Among 10 crystals of three elements, one with an effective hole mass of 0.333 mₑ (tolerance 0.040 mₑ) is sought. Candidates are calculated one by one using r2SCAN+SOC in the unnamed code. The geometries were taken from a previous relaxation with r2SCAN. Table of minimum direct gaps for all candidates, taken from earlier calculations:

| candidate | structure | minimum direct gap (eV) |
|---|---|---|
| Y2AlN3 | C2/m | 1.038 |
| Sr3Ti2O7 | I4/mmm | 2.608 |
| AlIn2N3 | C2/m | 1.754 |
| Sr3Sn2O7 | I4/mmm | 3.437 |
| AlGa2N3 | C2/m | 1.506 |
| LaHS | P4/nmm | 0.391 |
| Si7SnC8 | P3m1 | 2.852 |
| Sr3Hf2O7 | I4/mmm | 4.344 |
| HfTiS4 | P-4m2 | 0.568 |
| MgNb2S4 | Pnnm | 1.076 |

In earlier results for crystals of three elements, minimum direct gaps and effective hole masses mostly moved in the same direction: a larger minimum direct gap, a larger effective hole mass. This trend guides the selection here.

The first candidate is AlIn2N3. Its effective hole mass comes out as 0.467 mₑ. This is too high, so a crystal with a smaller minimum direct gap is next: AlGa2N3, with 1.506 eV. It gives 0.659 mₑ. The value for AlGa2N3 went the wrong way, which shows that minimum direct gap is not all that counts. The search proceeds. Since the result is above target, HfTiS4 is chosen for its smaller minimum direct gap of 0.568 eV. It gives 0.344 mₑ. The search ends here with this crystal. Total: three runs.